Finding the strain along [001] under uniaxial stress that gives Al3InSbP3 (Pmm2) a chosen band gap

We want to find the strain along [001] under uniaxial stress at which Al3InSbP3 (Pmm2) has a band gap of 1.13 eV, give or take 0.01 eV. To do so, we run calculations with rSCAN in VASP 6.6.1. It helps to keep in mind that the calculations cover just -1, 0, +1 and +2 %, and nothing beyond these settings.

We begin at 0 %, which gives 1.18 eV.

Since the result lies above the target and one run says nothing about the trend, a second run follows at +1 %. The result is 1.13 eV. This is close enough to the target of 1.13 eV, so the search stops after two runs.